### Share of I replaced by Br required for a target entropy at 298 K of NaI (rock salt)

At which share of I replaced by Br does the entropy at 298 K of NaI (rock salt) reach 43.4 J/(K·mol of atoms), within 0.3 J/(K·mol of atoms)? Calculations with PBEsol in Quantum ESPRESSO 7.5 answer this. Calculations are available only at 0, 25, 50, 75 and 100 %.

The search begins at 50 %, giving 47.5 J/(K·mol of atoms).

The result exceeds the target, and one run cannot show the way, so a run at 100 % follows. It yields 43.2 J/(K·mol of atoms).

This meets the target within the tolerance, and no further runs are needed.

Interpolation between the runs puts exactly 43.4 J/(K·mol of atoms) at about 97.7 %.